A maximum atomic spin moment of 0.47 μB, to within 0.02 μB, is sought among 10 crystals of space group P-6m2. One candidate at a time is calculated with PBE+D3(BJ) in GPAW.

Earlier calculations have given the mean nearest-neighbour distance for every candidate. These values are collected below.

```
candidate  mean nearest-neighbour distance (Å)
VPSe4                                   2.5175
CrWAs2Cl2                               2.5048
VBiSe2O2                                2.4990
VBiSe4                                  2.7101
NbReS4                                  2.4239
V2ReWS8                                 2.3696
VSbSe4                                  2.6544
V3ReSe4S4                               2.4092
VWSe4                                   2.5075
VAsSe4                                  2.5746
```

Among crystals of space group P-6m2, those with a larger mean nearest-neighbour distance have mostly been found to have a larger maximum atomic spin moment as well. The choice is guided accordingly.

Starting with VSbSe4, the result is 0.93 μB. Since the result is too high, a smaller mean nearest-neighbour distance is required. The candidate VBiSe2O2 (2.4990 Å) gives 0.39 μB. By a straight line through the last two points, the target lies near a mean nearest-neighbour distance of 2.5220 Å. VPSe4, with 2.5175 Å, comes closest and gives 0.87 μB. As the value lies above the target, CrWAs2Cl2 is selected, having a smaller mean nearest-neighbour distance of 2.5048 Å. It gives 0.47 μB. The crystal looked for is thus identified, its result matching the target of 0.47 μB.